The question is which of 10 crystals that contain cadmium has a maximum atomic spin moment of 1.728 μB, within 0.100 μB. The maximum atomic spin moment is calculated with r2SCAN in GPAW 26.7.0, one candidate at a time. Earlier calculations give the following volumes per atom for the candidates:

| candidate | structure | volume per atom (Å³) |
|---|---|---|
| Mn2Cd2Te3Se | P3m1 | 25.465 |
| MnCdTe2 | P-3m1 | 26.706 |
| MnCdSe2 | Cm | 26.898 |
| MnCdTe2 | Cm | 33.136 |
| CdCo2Ge | Heusler | 13.255 |
| Cs4CdNi3F12 | R-3m | 16.655 |
| CdFe2O4 | I4_1/amd | 11.852 |
| MnCdS2 | Cm | 23.421 |
| VCdO3 | Cmmm | 16.108 |
| CdCo | P6/mmm | 17.394 |

What helps in picking candidates is that, for crystals that contain cadmium, earlier results mostly pair a larger volume per atom with a larger maximum atomic spin moment.

I started with VCdO3, which gives 1.053 μB. To bring the value up, the next candidate needs a larger volume per atom. That is CdCo, with 17.394 Å³, which gives 1.703 μB. So this crystal is the one, found after two runs.